## Target band gap of SrCl2 (fluorite): scan over thickness of a film with (110) faces

This search looked for the thickness of a film with (110) faces at which SrCl2 (fluorite) had a band gap of 4.836 eV, within 0.008 eV. All runs used PBE in SIESTA. Only the settings 7.3, 12.2, 17.1 and 22 Å were accessible to the calculations.

A first run was made at 22 Å. It gave 4.864 eV. The first result, obtained at the end of the available range, was too high. Only one direction was left to search, and 17.1 Å was tried next. It gave 4.859 eV. The change was in the right direction but too small, so we went on to 12.2 Å and obtained 4.838 eV. This was within the tolerance, and the search ended there.